Goal: an elastic constant C11 of 309.23 GPa, to within 9.00 GPa. The candidates are 11 crystals of space group P3m1. GFN1-xTB calculations in tblite are run for one at a time.

Each candidate has a known mean nearest-neighbour distance. These values come from earlier calculations and are listed below.

```
candidate   mean nearest-neighbour distance (Å)
Ga5In3P8                                 2.4601
Ga6SbAs2P3                               2.4687
TaW2MoS8                                 2.4324
Si4GeSn                                  2.4445
HfSi3C4                                  1.9550
AlGa2As3                                 2.4563
Si5Ge2SnC4                               2.0083
Si6GePb                                  2.4589
Si4GeC5                                  1.9422
Ge4SnC3                                  1.9797
Al2InP3                                  2.4236
```

Among crystals of space group P3m1, a larger mean nearest-neighbour distance mostly goes with a lower elastic constant C11. Earlier results show this. We use it to pick the next candidate.

We start with TaW2MoS8. The result is 176.23 GPa. This falls short. A smaller mean nearest-neighbour distance should help, so Si5Ge2SnC4 is tried. Its mean nearest-neighbour distance is 2.0083 Å, its result 210.47 GPa. Too low. We move to a smaller mean nearest-neighbour distance and pick Si4GeC5 (1.9422 Å). The result is 387.80 GPa. By a straight line through the last two points, the target needs a mean nearest-neighbour distance near 1.9715 Å. Ge4SnC3 is closest, at 1.9797 Å, and gives 161.72 GPa. A straight line through the last two results puts the target at a mean nearest-neighbour distance of about 1.9552 Å. Of those left, HfSi3C4 comes nearest, at 1.9550 Å. It gives 314.10 GPa. It meets the tolerance. This crystal is the answer, found after five runs.